Using PBEsol in Quantum ESPRESSO, we will search for the biaxial strain in the (010) plane at which the strain normal to the plane of TiWAs2 (Imm2) comes to 0.52 %, allowing a deviation of 0.10 %. Keep in mind that runs can only be done at the following settings: -1, -0.5, +0.5 and +1 %.

The first calculation, at +1 %, gives -0.97 %. So far the value is too low. Since a crystal that is stretched in a plane usually gets thinner across it, the next setting should lie on the side this points to, so we try +0.5 %. It gives -0.55 %.

Next, we draw a straight line through the last two points. It meets the target near -0.77 %, so we run at -1 %, the closest setting, and get 1.05 %. From the last two runs, a linear estimate puts the target at roughly -0.50 %. We take -0.5 %, the nearest available setting, and obtain 0.47 %. That is within the tolerance of the target, so the search is finished.